# Al2Cu (I4/mmm): the biaxial strain in the (001) plane required for a given density

Calculations with r2SCAN in GPAW were used to find the biaxial strain in the (001) plane at which Al2Cu (I4/mmm) has a density of 4.44 g/cm³, within 0.01 g/cm³. Runs can only be carried out at the following settings: -1.2, 0, +1.2 and +2.4 %.

The first run, at -1.2 %, gave 4.63 g/cm³. It is known that stretching a crystal usually lowers its density. With the current value too high, the search was therefore moved to +1.2 %, where 4.50 g/cm³ was found.

A linear estimate from the last two runs puts the target at about +2.3 %, so the nearest setting available, +2.4 %, was used next. It gave 4.44 g/cm³. The tolerance is met by this value, so the search was concluded.

All runs described above are listed below in the order in which they were made.

| strain (%) | density (g/cm³) |
|---|---|
| -1.2 | 4.63 |
| 1.2 | 4.50 |
| 2.4 | 4.44 |